Exercise: at which strain along [0001] under uniaxial stress does the mean nearest-neighbour distance of In2Ni3S2 (R-3m) reach 2.3201 Å, within 0.0007 Å? Calculations with PET-MAD-S 1.6 in UPET 0.3.1 answer this. Only the settings -1.5, 0, +1.5 and +3 % can be used for runs.

The first run, at -1.5 %, gives 2.3054 Å. So far the result is too low, and stretching a crystal usually moves its atoms apart. This points to +1.5 %, which gives 2.3149 Å. Drawing a straight line through the last two points puts the target near +3.1 %. We run the nearest setting, +3 %, and get 2.3199 Å. So the setting sought is +3 %, where the value is 2.3199 Å. It took three runs to reach 2.3201 Å.